To see where the band gap of Na2PtO2 (Immm) comes to 1.435 eV within 0.020 eV, I varied the biaxial strain in the (001) plane and calculated each case with TPSS in VASP. The atomic positions and cells were taken from a prior PBE relaxation. The settings available to me are -2.4, -1.2, 0, +1.2 and +2.4 %, and nothing in between.

I began with +2.4 %, which gave 1.385 eV. The value from my first run was too low, and that run had used the last setting available in that direction. That left one side only, so I tried 0 % and got 1.571 eV. From a linear estimate based on the last two results, the target should lie near +1.8 %. I ran the closest available setting, +1.2 %, and got 1.483 eV. I ended without a setting that works. +1.2 % and +2.4 % are adjacent settings whose results bracket 1.435 eV, yet both miss the tolerance. +1.2 % comes closest at 1.483 eV, and interpolating linearly puts the target near +1.8 %.